Selecting among crystals that contain nitrogen by minimum direct gap

Task: find which of 9 crystals that contain nitrogen has a minimum direct gap of 3.054 eV, within 0.100 eV. Minimum direct gap is calculated one candidate at a time with vdW-DF-C09 in SIESTA. The mean nearest-neighbour distance of each candidate is known from earlier calculations and is listed below.

| candidate | structure | mean nearest-neighbour distance (Å) |
|---|---|---|
| Hf3Ge3N8 | R3 | 1.9134 |
| Sr2ZrHfN4 | C2/m | 2.3419 |
| AlB3PN3 | Cm | 1.5635 |
| GaInN2 | P3m1 | 2.0115 |
| LiSiNO | Pca2_1 | 1.7315 |
| LiH2N | Pccn | 1.3154 |
| AlN | P-6m2 | 1.8345 |
| GaN | zinc blende | 1.9592 |
| LiZnN | half-Heusler | 2.1110 |

Earlier results for crystals that contain nitrogen mostly pair a larger mean nearest-neighbour distance with a smaller minimum direct gap. The next candidate is chosen on that basis.

First run: AlB3PN3, giving 1.350 eV. LiH2N follows, chosen for its smaller mean nearest-neighbour distance of 1.3154 Å. Result: 2.992 eV. The target is met within the tolerance, and this crystal ends the search.